The band gap of KSrCO3F (P-6m2) as a function of strain along [0001] under uniaxial stress: locating a target value

Using r2SCAN in the unnamed plane-wave code, we search for the strain along [0001] under uniaxial stress at which the band gap of KSrCO3F (P-6m2) equals 4.628 eV, give or take 0.007 eV. Calculations are available only at 0, +1.5, +3 and +4.5 %, so the answer has to be one of these settings.

The first run, at +1.5 %, gives 4.676 eV.

Too high so far. Since one run alone does not show which way to go, a second one follows at +4.5 %, yielding 4.584 eV.

A linear estimate based on the last two results gives about +3.1 %. The closest setting available is +3 %, and there the result is 4.631 eV.

That is close enough to 4.628 eV, and the search stops after three runs.